The aim is to find the biaxial strain in the (010) plane at which Ga2O3 (C2/m) has a band gap of 3.984 eV (tolerance 0.030 eV). Calculations were run with HSE06 in the unnamed code. The available settings are limited to -1.5, 0, +1.5 and +3 %.

At 0 %, the starting point, the result is 4.170 eV. Being too high, the first result leaves the direction open. A second run at −1.5 % returns 4.303 eV.

The last two runs, joined by a straight line, point to about +2.1 %. Taking the nearest available setting, +1.5 %, gives 3.969 eV. As this is close enough to the target of 3.984 eV, no further runs were needed.